I have 12 crystals that contain lanthanum to choose from, and I want one with a shear modulus of 81.36 GPa within 2.00 GPa. I compute the shear modulus for one candidate at a time, with PBEsol in CP2K. For each candidate, the mean nearest-neighbour distance from earlier calculations is listed below.

```json
[
  {"candidate": "KLaTi2O6", "structure": "P4/mmm", "mean nearest-neighbour distance (Å)": 2.10},
  {"candidate": "La4BiSb3", "structure": "Pm-3m", "mean nearest-neighbour distance (Å)": 3.26},
  {"candidate": "LaS", "structure": "rock salt", "mean nearest-neighbour distance (Å)": 2.92},
  {"candidate": "LaClO", "structure": "P4/nmm", "mean nearest-neighbour distance (Å)": 2.62},
  {"candidate": "LaLuO3", "structure": "P-6m2", "mean nearest-neighbour distance (Å)": 2.29},
  {"candidate": "LaAl2", "structure": "cubic Laves", "mean nearest-neighbour distance (Å)": 3.04},
  {"candidate": "LaN", "structure": "rock salt", "mean nearest-neighbour distance (Å)": 2.64},
  {"candidate": "La2O3", "structure": "P-3m1", "mean nearest-neighbour distance (Å)": 2.43},
  {"candidate": "Ca3La3CdPb", "structure": "R-3m", "mean nearest-neighbour distance (Å)": 3.53},
  {"candidate": "LaSe", "structure": "rock salt", "mean nearest-neighbour distance (Å)": 3.03},
  {"candidate": "La4Bi3Sb", "structure": "Pm-3m", "mean nearest-neighbour distance (Å)": 3.29},
  {"candidate": "LaB6", "structure": "Pm-3m", "mean nearest-neighbour distance (Å)": 1.86}
]
```

Earlier results for crystals that contain lanthanum indicate that the shear modulus tends to be lower when the mean nearest-neighbour distance is larger, so I chose candidates with this in mind.

The first calculation, for LaN, gives 72.68 GPa. The value is below the target. I therefore chose La2O3, with its smaller mean nearest-neighbour distance of 2.43 Å, and got 43.64 GPa. The rule of thumb failed for La2O3, whose result moved away from the target. The mean nearest-neighbour distance alone does not settle it, so the search continues. Since the result is too low, I moved to KLaTi2O6, whose mean nearest-neighbour distance is smaller at 2.10 Å. The result is 81.27 GPa. I therefore ended the search here, since this is the crystal I set out to find.